Goal: a volume per atom of 14.990 Å³ for B2SbAs (R3m), within 0.040 Å³, by choosing the pressure. Method: LDA, run in Quantum ESPRESSO. Runs are available only at 0, 2, 4 and 8 GPa.

The first run, at 0 GPa, gives 15.435 Å³.

At this point the value is too high. A known fact helps here: pressure lowers the volume per atom. It points the search toward 2 GPa. The value for 2 GPa is 15.197 Å³.

A linear estimate from the last two runs points to about 3.7 GPa. The closest setting we can use is 4 GPa. The result there is 14.977 Å³.

This falls within the tolerance. No further runs are needed.